We seek, among 12 crystals of 5 elements, one whose band gap is 1.682 eV within 0.100 eV, calculating the band gap of one candidate at a time with HSE06 in VASP 6.6.1. The crystal structures were relaxed beforehand with PBEsol. Known in advance, the mean atomic mass of every candidate:

```
candidate	structure	mean atomic mass (u)
Li2AlGaTe2Se2	P1	65
ZrHfSiGeO8	I-4	42
BaNaCeAsO6	F-43m	47
AlGaInBP4	Cm	43
MgTiCdSnO6	R3	40
Cs2InAgBr3Cl3	Fmm2	83
MgHfTiPbO6	F-43m	55
Al3In3SbAs3P2	P31m	69
ZrHfTiGeO8	Pm	43
Cu4Hg2GeSnTe8	Amm2	117
Rb2Hf2Au2PN3	Fmm2	99
Cs2GeSnBrCl5	Pmmm	71
```

The choice is guided by earlier results for crystals of 5 elements, in which those with a higher mean atomic mass mostly have a smaller band gap.

Run 1, Rb2Hf2Au2PN3: 1.189 eV. Below the target, so the choice moves to a lower mean atomic mass. Cs2InAgBr3Cl3 (83 u) gives 1.614 eV. This crystal is the one sought, and the search ends.